This section looks for a density of 4.819 g/cm³, to within 0.060 g/cm³, among 12 crystals that contain arsenic. The density of each candidate is computed separately with GFN1-xTB in tblite.

The mean atomic mass of each candidate is already known and is listed below.

```json
[
  {"candidate": "Ga4SbAs2P (Amm2)", "mean atomic mass (u)": 72.68},
  {"candidate": "AlAs (Pa-3)", "mean atomic mass (u)": 50.95},
  {"candidate": "Al2Ga2InAs2P3 (Cm)", "mean atomic mass (u)": 55.10},
  {"candidate": "Ga3As2P (Imm2)", "mean atomic mass (u)": 65.00},
  {"candidate": "Al2GaAsP2 (I-4m2)", "mean atomic mass (u)": 43.43},
  {"candidate": "Al6As4PN (Pmm2)", "mean atomic mass (u)": 42.21},
  {"candidate": "Al3Ga2InAs6 (P3m1)", "mean atomic mass (u)": 65.40},
  {"candidate": "In3AsP2 (C222)", "mean atomic mass (u)": 80.22},
  {"candidate": "B3AsN2 (P3m1)", "mean atomic mass (u)": 22.56},
  {"candidate": "Al5AsP3N (R3m)", "mean atomic mass (u)": 31.68},
  {"candidate": "Ga5SbAs4P2 (R3)", "mean atomic mass (u)": 69.33},
  {"candidate": "In6As5P (Pm)", "mean atomic mass (u)": 91.21}
]
```

The choice is guided by earlier results for crystals that contain arsenic, in which a higher mean atomic mass mostly coincides with a higher density.

The first candidate is Al3Ga2InAs6, with a density of 4.734 g/cm³. The value is too low, so we turn to Ga5SbAs4P2, whose mean atomic mass is higher at 69.33 u. Its result is 4.830 g/cm³. This result lies within the tolerance, so this crystal is the one looked for.